## Finding a crystal with a chosen minimum optical phonon frequency among crystals of space group P4mm that contain ruthenium

I look for a minimum optical phonon frequency of 142.80 cm⁻¹, within 3.00 cm⁻¹, among 9 crystals of space group P4mm that contain ruthenium. Each candidate is calculated separately with PBEsol in VASP 6.6.1.

Each candidate's mean nearest-neighbour distance, taken from earlier calculations, is shown below.

| candidate | mean nearest-neighbour distance (Å) |
|---|---|
| TaAlCoRu | 2.5870 |
| NbAlRhRu | 2.6027 |
| NiRuSi2 | 2.3327 |
| NbAlPtRu | 2.6114 |
| CuAgIrRu | 2.6231 |
| TiAlNiRu | 2.5533 |
| TiTaAlRu | 2.6866 |
| TiAlIrRu | 2.5994 |
| NbPtIrRu | 2.6650 |

My choice follows earlier results for crystals of space group P4mm that contain ruthenium, in which the minimum optical phonon frequency is mostly lower where the mean nearest-neighbour distance is larger.

Starting with NbAlRhRu: 134.98 cm⁻¹.

That is below the target. Next is TaAlCoRu, with a smaller mean nearest-neighbour distance of 2.5870 Å. Result: 143.14 cm⁻¹.

This is the crystal I was looking for.